The share of N replaced by C is sought at which the lattice parameter c of NbN (NiAs type) comes to 5.5902 Å (tolerance 0.0100 Å). Method: PBE in CP2K. Runs can be made at 0, 33.3, 66.7, 83.3 and 100 % only.

At 66.7 %: 5.4405 Å.

Too low, so a probe at 83.3 % follows and gives 5.3912 Å.

Reversing direction, the run at 0 % gives 5.5869 Å.

This is within the tolerance of the target, so the search ends.